We seek the strain along [100] under uniaxial stress at which AlGa3InN5 (Cm) has a band gap of 1.153 eV, to within 0.010 eV. The band gap is calculated with PBE using SIESTA. Consider only 0, +1, +2 and +3 %, since runs at any other setting are not possible here.

The first run, at 0 %, gives 1.349 eV. At the outermost setting the value is too high. The remaining candidates all lie on one side, and the next is +1 %. This run gives 1.288 eV. Drawing a straight line through the last two results puts the target near +3.2 %. The closest setting available is +3 %. It gives 1.152 eV. This lies within the tolerance, and the search ends.